Using MACE 0.3.16 with MACE-MPA-0, we change the thickness of a film with (010) faces for PtSi (Pnma) until its surface energy lies within 0.02 J/m² of 1.41 J/m². Only 3.6, 5.5, 7.3 and 9.1 Å are available as settings for the runs.

The run at 9.1 Å comes first and returns 1.49 J/m².

The first run used an end setting of the range and its result was too high, so only settings on one side remain. The next is 5.5 Å, which gives 1.41 J/m².

That meets the target 1.41 J/m² within the tolerance. Search complete after two runs.